## Picking out one of the crystals of space group P3m1 by its density of states near the Fermi level

Our goal is a density of states near the Fermi level of 0.866 states/eV per atom, within 0.020 states/eV per atom, among 9 crystals of space group P3m1. We compute the density of states near the Fermi level of one candidate after another with LDA in GPAW 26.7.0 with local orbitals. Before these calculations, we relax the crystal structures with rev-vdW-DF2.

The mean atomic mass is known for all candidates. The table collects it.

```
candidate,mean atomic mass (u)
NbReTe4,131.59
VSnSe2S2,65.29
HfVSe2S2,75.25
GaGe2SbTe5,108.30
Si3Ge2PbC2,57.59
Ta2Ge2SnC,106.31
ScGaGe2Te5,99.77
ReSnTe4,135.89
NbVSe2S2,60.99
```

Earlier results on crystals of space group P3m1 point to a trend: where the mean atomic mass is higher, the density of states near the Fermi level is mostly higher. This trend guides the choice.

First we calculate GaGe2SbTe5, which gives a density of states near the Fermi level of 0.280 states/eV per atom.

That is too low, so we turn to a crystal with a higher mean atomic mass: ReSnTe4, with 135.89 u. It gives 0.867 states/eV per atom.

This is the crystal we are looking for, so the search stops here.